### Search among crystals of space group P-6m2 for a target maximum atomic spin moment

The question is which of 12 crystals of space group P-6m2 has a maximum atomic spin moment equal to 1.849 μB to within 0.050 μB. Candidates are calculated one after another with PBE, using FLEUR MaX-R8.1. The density of states near the Fermi level of each candidate, known from earlier calculations, is listed below.

| candidate | DOS within 0.2 eV of the Fermi level (states/eV per atom) |
|---|---|
| Co2Ru4WMo | 1.123 |
| Mn3Al3IrSn | 0.707 |
| AlCo6W | 1.124 |
| ZrCrN2 | 0.491 |
| CoBC | 1.012 |
| Cr2AsP | 0.653 |
| AlCo2Ag | 1.170 |
| AlCo6Mo | 1.151 |
| Co3Pd | 1.025 |
| Mn2PbSb | 0.540 |
| Co5Pd | 0.949 |
| NbCo6W | 0.792 |

Selection rule, valid for crystals of space group P-6m2: a higher density of states near the Fermi level mostly indicates a smaller maximum atomic spin moment, according to earlier results. The search begins with ZrCrN2, which gives 1.954 μB. To lower the result, Mn2PbSb is chosen, whose density of states near the Fermi level is higher (0.540 states/eV per atom). Its value is 3.362 μB. The value for Mn2PbSb deviates from the trend expected from its density of states near the Fermi level. Factors other than density of states near the Fermi level evidently contribute. The search goes on. Since the value exceeds the target, the search moves to a higher density of states near the Fermi level. Co3Pd, at 1.025 states/eV per atom, gives 1.841 μB. The result agrees with the target of 1.849 μB within the tolerance. This crystal is therefore the one sought, found after three runs.